### A survey of crystals of space group P-4m2 in search of a wanted transverse speed of sound

Which of 9 crystals of space group P-4m2 has a transverse speed of sound of 3.04 km/s, within 0.08 km/s? We answer this by calculating candidates one by one with vdW-DF-cx in SIESTA.

The following table gives the volume per atom of the candidates, as found in earlier calculations.

```json
[
  {"candidate": "SiSnC2", "volume per atom (Å³)": 13.2},
  {"candidate": "Al3CuP2Te2", "volume per atom (Å³)": 24.2},
  {"candidate": "Al3CuP2Se2", "volume per atom (Å³)": 21.5},
  {"candidate": "AgGaS2", "volume per atom (Å³)": 21.5},
  {"candidate": "GeSnPb2", "volume per atom (Å³)": 35.9},
  {"candidate": "In2AsP", "volume per atom (Å³)": 27.7},
  {"candidate": "Si3Sn", "volume per atom (Å³)": 23.9},
  {"candidate": "GaAgTe2", "volume per atom (Å³)": 30.7},
  {"candidate": "GaTlSb2", "volume per atom (Å³)": 33.6}
]
```

The choice is guided by a trend seen in earlier results for crystals of space group P-4m2: a larger volume per atom mostly comes with a lower transverse speed of sound.

A first calculation for GaAgTe2 yields a transverse speed of sound of 1.71 km/s. That falls short, so a crystal with a smaller volume per atom is next. For Al3CuP2Se2, with a volume per atom of 21.5 Å³, we find 3.08 km/s. This is the crystal that was sought, so the search ends here.